### Tuning the minimum direct gap of SnS2 (P6_3mc) by number of layers

At which number of layers does the minimum direct gap of SnS2 (P6_3mc) come to 2.62 eV? The answer is found by calculations with HSEsol in VASP. A deviation of up to 0.02 eV is accepted. Before these calculations, the structures had been relaxed with PBE+D3(BJ). The available settings are limited to 1, 2, 3 and 4 layers.

The first run is at 2 layers. It gives 2.43 eV.

The first value falls short of the target. To find the direction, a second run is made at 1 layer. Its result is 2.62 eV. The target of 2.62 eV is met at 1 layer, with 2.62 eV.